I looked for the shear strain between [100] and [010] at which the mean nearest-neighbour distance of TaCr2WP4 (Amm2) hits 2.3936 Å (tolerance 0.0020 Å), using optB88-vdW in CP2K. Runs are only available at 0, +2.25, +4.5 and +6.75 %.

Starting at +4.5 %: 2.3667 Å.

That falls short, and the direction isn't clear from one run. At 0 % I get 2.3946 Å.

This is within the tolerance, and the search is done.

For exactly 2.3936 Å, interpolation gives about +0.16 %.